Goal: among 12 films with (11-20) faces, one with an ionisation energy of 5.2 eV, within 0.1 eV. Candidates run one by one with rev-vdW-DF2 in CP2K 2026.2. Before these runs, each structure was relaxed with PBE.

Band gap for each candidate, from earlier calculations:

| candidate | crystal structure | film | band gap (eV) |
|---|---|---|---|
| Ga4InAs2P3(11-20) | R3m | 8.0 Å | 1.2 |
| Cd3TeS2(11-20) | P-3m1 | 4.0 Å | 2.0 |
| Ge5Sn(11-20) | P3m1 | 4.2 Å, H-capped | 1.6 |
| AlBN2(11-20) | R3m | 5.7 Å | 2.4 |
| HfSiC2(11-20) | R3m | 9.9 Å | 0.8 |
| Al2Ga2Sb3As(11-20) | R3m | 10.8 Å | 0.6 |
| SnGeSiC(11-20) | P3m1 | 3.7 Å | 0.7 |
| Al2GaSbAs2(11-20) | P3m1 | 4.2 Å | 1.7 |
| AlBPN(11-20) | P3m1 | 4.8 Å | 1.5 |
| ScAl2InN4(11-20) | R-3m | 6.2 Å | 0.2 |
| Zn4CdSe5(11-20) | R3m | 8.2 Å | 1.6 |
| SrIn2P2(11-20) | P6_3/mmc | 8.3 Å | 0.3 |

Earlier results for films with (11-20) faces show that those with a larger band gap mostly have a higher ionisation energy. This guides the choice.

Beginning with Al2Ga2Sb3As(11-20), the result is 4.8 eV. The value lies below the target, and a candidate with a larger band gap is taken: Ga4InAs2P3(11-20) (1.2 eV), which gives 5.2 eV. This is the crystal sought, found after two runs.